### Na2Si2O5 (Ccc2): mean nearest-neighbour distance against biaxial strain in the (001) plane

Runs in VASP with r2SCAN are used to find the biaxial strain in the (001) plane at which the mean nearest-neighbour distance of Na2Si2O5 (Ccc2) comes to 1.764 Å, to within 0.001 Å. The choice is restricted to -0.5, 0, +0.5 and +1 %.

The first run, at 0 %, gives 1.760 Å. +1 % is tried next because the value so far is too low and stretching a crystal usually moves its atoms apart. The result is 1.769 Å. On a linear estimate the target lies at about +0.44 %. The nearest setting that can be used is +0.5 %. It gives 1.764 Å. That meets the target of 1.764 Å within the tolerance, so no further runs are needed.